Finding a crystal with a chosen elastic constant C12 among crystals that contain magnesium

Among 15 crystals that contain magnesium, we search for one whose elastic constant C12 is 113 GPa within 4 GPa. The candidates are calculated one by one with EAM, using LAMMPS.

Earlier calculations provide the mean nearest-neighbour distance of every candidate, as summarized in the following table.

```
candidate,structure,mean nearest-neighbour distance (Å)
MgAuPd6,P4/mmm,2.766
MgZr2Ti,P4/mmm,3.034
MgPd2Pt5,I4/mmm,2.745
MgAu,CsCl type,2.916
MgAlAu2,P6_3/mmc,2.779
MgAg3,Cu3Au type,2.951
MgAu3,Cu3Au type,2.920
Mg2Cu3Au,R-3m,2.718
MgAg2,cubic Laves,2.905
MgAg,CsCl type,2.945
Mg3Au8Pd,P-4m2,2.801
Mg7Ti,Fm-3m,3.132
MgZr3,Cu3Au type,3.170
Mg7Zr,Fm-3m,3.140
Mg7Ta,Fm-3m,3.139
```

In crystals that contain magnesium, as earlier results show, the elastic constant C12 mostly decreases as the mean nearest-neighbour distance becomes larger. This served as our guide in the search.

The first candidate is MgAg2, and its elastic constant C12 comes out as 65 GPa.

The last result falls short, so we go to MgPd2Pt5, where the mean nearest-neighbour distance is smaller (2.745 Å). The calculation gives 220 GPa.

A linear estimate from the last two results gives a mean nearest-neighbour distance of about 2.855 Å. The closest remaining candidate is Mg3Au8Pd, at 2.801 Å. It gives 91 GPa.

The next candidate is chosen with a straight line through the last two results, which meets the target at a mean nearest-neighbour distance of about 2.791 Å. This is closest to MgAlAu2 (2.779 Å), which gives 113 GPa.

This crystal therefore meets the requirement, which completes the search after four runs.